Using VASP 6.6.1 at the PBE level, we search for the biaxial strain in the (001) plane at which ErS (zinc blende) attains a volume per atom of 29.90 Å³, to within 0.02 Å³. No settings other than -2.25, -1.5, -0.75 and 0 % were included in the calculations.

The search begins at 0 %, where the value is 30.11 Å³. The result to date is too high. It is established that stretching a crystal usually gives it more volume, so the search continues with -0.75 %, for which a value of 29.98 Å³ is obtained. A linear estimate based on the last two runs places the target near -1.21 %. The closest setting available is -1.5 %, which yields 29.89 Å³. The target is reproduced within the tolerance, and the search terminates at this point.